Setting the band gap of SnSeS (single layer) by biaxial strain in its plane

At what biaxial strain in its plane does the band gap of SnSeS (single layer) reach 0.981 eV, within 0.010 eV? Calculations with PBEsol in VASP answer this. Only -1.2, 0, +1.2 and +2.4 % are open to calculation.

At 0 %, the result is 0.899 eV. The result lies below the target. Which way to move is not yet clear, so a second run follows at +2.4 %. It gives 1.044 eV. Assuming a straight line through the last two runs, the target falls at about +1.4 %. The nearest setting, +1.2 %, gives 0.979 eV. This meets the target, 0.981 eV, within the tolerance. The search took three runs.